Finding the right biaxial strain in the (0001) plane for a target strain normal to the plane of Na3P (P6_3/mmc)

For Na3P (P6_3/mmc), which biaxial strain in the (0001) plane brings the strain normal to the plane to −0.41 %, give or take 0.04 %? We find out by running PBEsol in GPAW 26.7.0. Keep in mind that the runs are limited to -2, -1, +1 and +2 %.

We start at −2 % and get 0.49 %. The current value is too high. From physics, a crystal that is stretched in a plane usually gets thinner across it, so the search moves on to −1 %. The result is 0.23 %. A straight line through the last two runs reaches the target at about +1.5 %. The nearest available setting is +1 %, and it gives −0.21 %. The last two runs, joined by a straight line, point to roughly +1.9 %. We take +2 %, the nearest option, which gives −0.39 %. That meets the target, so we stop after four runs.